## Solution: choosing the biaxial strain in the (100) plane that gives Zn2GaCuTe4 (I-42m) its wanted band gap

The task is to find the biaxial strain in the (100) plane at which Zn2GaCuTe4 (I-42m) has a band gap of 0.73 eV, within 0.01 eV. The runs use PBEsol in the unnamed plane-wave code. The setting must be one of -1.6, -0.8, 0, +0.8 and +1.6 %, as no other runs are possible.

Starting at 0 %, the result is 0.70 eV.
Since the value is too low and a single run gives no direction, a second run follows at +1.6 %, with 0.57 eV.
Wrong direction: the value moved away from the target, so -1.6 % is tried on the other side and gives 0.73 eV.
Since this lies within the tolerance of the target value, no further runs are needed.